### Finding the biaxial strain in the (100) plane at which ZrSiO4 (I4_1/amd) reaches a given density

The question is at which biaxial strain in the (100) plane the density of ZrSiO4 (I4_1/amd) reaches 4.60 g/cm³, within 0.02 g/cm³. I answered it with PET-OMAD-S+D3(BJ) calculations in UPET 0.3.1. Settings other than -1.5, 0, +1.5 and +3 % cannot be run.

At 0 %, the first run gives 4.71 g/cm³. The value so far is too high. Since stretching a crystal usually lowers its density, the next run was +3 %, which gave 4.51 g/cm³. A straight line through the last two runs reaches the target at about +1.7 %. The nearest available setting is +1.5 %, which gives 4.61 g/cm³. This lies within the tolerance of the target, which ends the search.